For Sb2TeSe2 (R3m), the biaxial strain in the (0001) plane giving an in-plane stress of 0.6 GPa within 0.1 GPa is searched for, using PET-OMat-S+D3(BJ) as implemented in UPET. The settings considered here are restricted to -2, -1, +1 and +2 %.

At -2 %, a value of -1.3 GPa is obtained. It is known that more stretching needs more tensile stress. With the current value too low, the calculation was therefore repeated at -1 %, which yielded -0.6 GPa. A straight line through the last two runs reaches the target at about +0.7 %. The nearest available setting, +1 %, gives 0.6 GPa. This lies within the tolerance, and the search was concluded after three runs.

A complete list of the runs, arranged chronologically, is given in the following table.

| strain (%) | in-plane stress (GPa) |
|---|---|
| -2 | -1.3 |
| -1 | -0.6 |
| 1 | 0.6 |